To find which of 9 crystals of space group R-3m that contain hydrogen reaches an elastic constant C44 of 25.0 GPa (within 0.3 GPa), I ran PET-OMat-S in UPET on one candidate after another. Earlier calculations give the formation energy of each candidate, listed in the table below.

```
candidate	formation energy (eV/atom)
TiNbH4	-0.3824
NbSnH4	0.1536
LaNdH6	-0.5791
LaScH4	-0.5927
ZrNbH4	-0.4134
LaCeH6	-0.5430
LaLuH6	-0.5585
LaGdH6	-0.5856
ZrHfV2H8	-0.3416
```

Among crystals of space group R-3m that contain hydrogen, a higher formation energy has mostly gone with a lower elastic constant C44 in earlier results. I relied on that when picking candidates.

First I calculated LaNdH6 and got 28.8 GPa. With the value too high, the next candidate is LaCeH6, with a higher formation energy (-0.5430 eV/atom). It yields 24.9 GPa. This is the one, and the search ends here.